**A target density of states near the Fermi level among films with (10-10) faces that contain nitrogen**

The aim is to find, among 10 films with (10-10) faces that contain nitrogen, one with a density of states near the Fermi level of 0.38 states/eV per atom, within a tolerance of 0.01 states/eV per atom. The calculations use PBE in GPAW and are done one candidate at a time. The mean nearest-neighbour distance of each candidate is known from earlier calculations and is listed below.

```
candidate,crystal structure,film,mean nearest-neighbour distance (Å)
TaN(10-10),NiAs type,10.1 Å,2.174
Ti3CN2(10-10),P-3m1,7.9 Å,1.989
ZrNb2N3(10-10),–,"8 Å, Zr at the surface",2.179
TiWN2(10-10),P-3m1,7.4 Å,2.086
NbN(10-10),NiAs type,10.3 Å,2.165
ZrN(10-10),NiAs type,8.3 Å,2.246
ZrTi2N3(10-10),P-3m1,5.4 Å,1.959
Zr2CN(10-10),R-3m,5.7 Å,2.102
Ti2CrN3(10-10),P-3m1,7.8 Å,1.945
TaNb2N3(10-10),–,"8 Å, Ta at the surface",2.149
```

We rely on a trend seen in earlier results for films with (10-10) faces that contain nitrogen. Those with a larger mean nearest-neighbour distance mostly have a lower density of states near the Fermi level.

The first candidate is NbN(10-10), whose density of states near the Fermi level comes out at 0.50 states/eV per atom. The value is too high, which points to a larger mean nearest-neighbour distance. The next choice, ZrN(10-10) at 2.246 Å, yields 0.39 states/eV per atom. This crystal meets the target of 0.38 states/eV per atom, and the search stops after two runs.